Searching crystals that contain aluminium for a target formation energy

Among 11 crystals that contain aluminium, we seek one whose formation energy is -0.51 eV/atom, within 0.08 eV/atom. Calculations with PBE in SIESTA 5.4.2 check the candidates one at a time.

Here are the candidates with their mean atomic mass, which is already known.

```
candidate      structure  mean atomic mass (u)
AlGaIn2Sb2As2         P1                  90.0
Y3AlF12            Im-3m                  32.6
InAlN2              R-3m                  42.5
Al2Co3Cu3           R-3m                  52.7
AlGaSbP             Pmm2                  62.4
AlInBN3             P2_1                  32.4
AlCuO2              R-3m                  30.6
AlCuC2O6             R-3                  21.1
Al2Ga3InN6            Cm                  38.5
Al5NiCu4              Cm                  44.8
LaY3Al8             C2/m                  51.8
```

A rule of thumb guides the next pick. In earlier results for crystals that contain aluminium, those with a higher mean atomic mass mostly have a higher formation energy. First up is AlCuC2O6, with a formation energy of -1.54 eV/atom. The result is below the target. We turn to a crystal with a higher mean atomic mass: InAlN2, at 42.5 u. Its result is -0.46 eV/atom. The result is within the tolerance of the target value. This crystal is the answer.